**Search among films that contain aluminium for a specified electron affinity**

We sought, among 9 films that contain aluminium, a crystal with an electron affinity of 4.7 eV, within 0.1 eV. The electron affinity was calculated for one candidate at a time with PBE+D3(BJ) in GPAW. The structures employed here were taken from earlier relaxations performed with LDA.

For reference, the values of band gap obtained in earlier calculations are summarised below for all candidates.

| candidate | crystal structure | film | band gap (eV) |
|---|---|---|---|
| AlInAsP(11-20) | R3m | 8.1 Å | 1.296 |
| AlN(10-10) | wurtzite | 10.7 Å | 2.726 |
| Al4As3N(10-10) | – | 14 Å, N at the surface | 1.046 |
| Al2InAs3(100) | I-4m2 | 8.2 Å | 1.019 |
| AlIn2As2P(010) | Cm | 6.2 Å | 0.465 |
| GaAlP2(11-20) | P3m1 | 7.6 Å | 1.896 |
| Al4As3P(10-10) | – | 14 Å, P at the surface | 1.570 |
| AlAs(10-10) | – | 14 Å, As at the surface | 1.458 |
| Al4SbAs3(10-10) | – | 14 Å, Sb at the surface | 0.655 |

The choice of the next candidate draws on earlier results for films that contain aluminium, in which a larger band gap was mostly accompanied by a smaller electron affinity.

We began with Al2InAs3(100), obtaining an electron affinity of 4.1 eV.

Being below the target, this result points to a smaller band gap. AlIn2As2P(010), with 0.465 eV, was therefore calculated next and gives 4.7 eV.

This crystal is therefore the one sought, and the search ends here.